The electron affinity of films with (010) faces and the selection of a candidate

The question was which of 11 films with (010) faces had an electron affinity of 5.35 eV, within 0.09 eV. The electron affinity was calculated with r2SCAN+D3(BJ) in the unnamed plane-wave code, one candidate at a time. For each candidate, the band gap was available from previous calculations, as the table shows.

```json
[
  {"candidate": "SiGeSnN4(010)", "crystal structure": "P2_1/m", "film": "7.8 Å", "band gap (eV)": 0.48},
  {"candidate": "AlGaInAs3(010)", "crystal structure": "Imm2", "film": "8.3 Å", "band gap (eV)": 1.29},
  {"candidate": "YGaIn2N4(010)", "crystal structure": "Cm", "film": "5.4 Å", "band gap (eV)": 0.80},
  {"candidate": "Al2GaAsP2(010)", "crystal structure": "Imm2", "film": "5.9 Å", "band gap (eV)": 0.65},
  {"candidate": "Ba3MoO6(010)", "crystal structure": "C2/m", "film": "6.0 Å", "band gap (eV)": 2.92},
  {"candidate": "Si2N2O(010)", "crystal structure": "–", "film": "8 Å, N at the surface", "band gap (eV)": 3.58},
  {"candidate": "GaIn2AsP2(010)", "crystal structure": "Cc", "film": "18.5 Å", "band gap (eV)": 1.32},
  {"candidate": "Ag2GeTeS2(010)", "crystal structure": "Imm2", "film": "11.9 Å", "band gap (eV)": 0.55},
  {"candidate": "BaSe2(010)", "crystal structure": "C2/c", "film": "4.8 Å", "band gap (eV)": 1.67},
  {"candidate": "Si6As2N4O3(010)", "crystal structure": "–", "film": "8 Å, As at the surface", "band gap (eV)": 1.31},
  {"candidate": "Si6Sb2N4O3(010)", "crystal structure": "–", "film": "8 Å, Sb at the surface", "band gap (eV)": 1.73}
]
```

For films with (010) faces, earlier work had found that the electron affinity tended to be smaller when the band gap was larger. This served as a guide in choosing candidates.

The search began with GaIn2AsP2(010), which gave 4.03 eV.

This was too low, so a crystal with a smaller band gap was taken next: SiGeSnN4(010), whose band gap was 0.48 eV. It gave 5.38 eV.

The crystal SiGeSnN4(010) met the target with 5.38 eV, after two runs.